You wanted to know at which thickness of a film with (100) faces NiPdSi2 (Pmn2_1) has a mean nearest-neighbour distance of 2.2931 Å, to within 0.0008 Å. I ran r2SCAN in the unnamed plane-wave code at several settings to find out. The setup allows runs at 5.1, 6.8, 8.5 and 10.2 Å, but not at any other setting.

The run at 10.2 Å came first, with 2.2954 Å.

After the first result came back too high at an end of the range, the search could only go one way. 8.5 Å was next in line and returned 2.2930 Å.

That was close enough, so the search ended after two runs.